Out of 11 crystals that contain arsenic, we want one whose elastic constant C33 comes to 80.9 GPa, with a tolerance of 6.0 GPa. The elastic constant C33 is computed with PET-OMat-S in UPET 0.3.1, one candidate after another. We start from the volume per atom of each candidate, which earlier calculations provide. The table shows the values.

| candidate | volume per atom (Å³) |
|---|---|
| LiMnAsO4 (I-4) | 14.2 |
| AlIn6Sb5As2 (R3m) | 33.6 |
| Ga8SbAs2P5 (R3m) | 22.6 |
| MnAs2O6 (P-31m) | 11.0 |
| AlTlAsP (R3m) | 25.8 |
| In4SbAs2P (R3m) | 30.5 |
| Mg4PbAs2P2 (P4/mmm) | 25.5 |
| TiMn6Al3As3 (P-6m2) | 14.0 |
| NbMnAs2 (P-3m1) | 17.0 |
| Al3Ga3As2PN3 (P31m) | 16.7 |
| Mg2ZnAs2 (P-4m2) | 20.1 |

For crystals that contain arsenic, earlier results suggest that the volume per atom and the elastic constant C33 move in opposite directions: a larger volume per atom mostly means a lower elastic constant C33. The choice of candidate follows this rule. The first candidate is Ga8SbAs2P5, and its elastic constant C33 comes out as 137.7 GPa. Too high. We pick In4SbAs2P, whose volume per atom is larger at 30.5 Å³, and obtain 86.4 GPa. With this result, the crystal we were after has been found.